Which of the 8 crystals that contain tin reaches a maximum zone-centre phonon frequency without LO shift of 220.93 cm⁻¹, within 10.00 cm⁻¹? To answer this, PET-OMat-S calculations in UPET are run for one candidate at a time.

The table below lists the bulk modulus for each candidate, taken from earlier calculations.

| candidate | structure | bulk modulus (GPa) |
|---|---|---|
| Mn3Ru3Sn2 | P4mm | 109.15 |
| NiAgSn8 | C222 | 44.60 |
| Sn6TeSe2S3 | P2/m | 48.68 |
| SiGe2SnO8 | Cmm2 | 205.21 |
| La2ZnAg2Sn | Pc | 54.49 |
| Nb3Co3Si2GeSn | Pm | 153.64 |
| CoCu2AuSn4 | P3m1 | 84.01 |
| Ta2CoCuSn2 | P3m1 | 130.96 |

Earlier results for crystals that contain tin show that those with a higher bulk modulus mostly have a higher maximum zone-centre phonon frequency without LO shift, and this guides the choice.

A first calculation, for La2ZnAg2Sn, yields a maximum zone-centre phonon frequency without LO shift of 179.76 cm⁻¹.

Since the result is below the target, the next candidate has a higher bulk modulus. The choice is Mn3Ru3Sn2 (109.15 GPa), which gives 234.23 cm⁻¹.

A straight line through the last two results puts the target at a bulk modulus of about 95.80 GPa. Of those left, CoCu2AuSn4 comes nearest (84.01 GPa), and it gives 223.02 cm⁻¹.

Thus the crystal being looked for is found after three runs.